The question is at which strain along [010] under uniaxial stress the volume per atom of SiO2 (C2) reaches 17.75 Å³, within 0.01 Å³. Calculations with BKS in LAMMPS answer it. Calculations are available only at -2, -1, 0, +1 and +2 %.

A first calculation at 0 % yields 17.64 Å³. The current value is too low. From physics, stretching a crystal usually gives it more volume. The search therefore moves to +1 %. This run gives 17.70 Å³. A straight line through the last two runs reaches the target at about +1.8 %. The nearest available setting is +2 %. It gives 17.75 Å³. The result lies within the tolerance. The search took three runs in total.